# Search among crystals of space group Cm for a target effective hole mass

Candidates: 13 crystals of space group Cm. Target: an effective hole mass of 1.121 mₑ, within 0.100 mₑ. Method PBEsol, code SIESTA, one candidate per run. The structures used here come from an earlier relaxation with PBE. Previously calculated minimum direct gap for each candidate:

| candidate | minimum direct gap (eV) |
|---|---|
| Ga2B3P2N3 | 1.88 |
| Al3Ga4InN8 | 1.77 |
| Al3BN4 | 3.85 |
| ScAl3O6 | 4.20 |
| Sc3InO6 | 3.40 |
| Al3BP4 | 0.79 |
| AlGa3O6 | 2.31 |
| SiGeN2O | 3.40 |
| Lu4S5O | 2.15 |
| ZnSnBi2O6 | 2.73 |
| Al3BAs4 | 0.38 |
| SiGe | 0.86 |
| Cs4Sb3As3 | 0.40 |

The choice follows a trend seen in earlier results for crystals of space group Cm: where the minimum direct gap is larger, the effective hole mass is mostly larger. The first candidate is Lu4S5O, with a calculated effective hole mass of 0.459 mₑ. Since the value is below the target, a candidate with a larger minimum direct gap follows: ZnSnBi2O6, at 2.73 eV. Result: 1.152 mₑ. This crystal meets the criterion, so no further candidates are checked.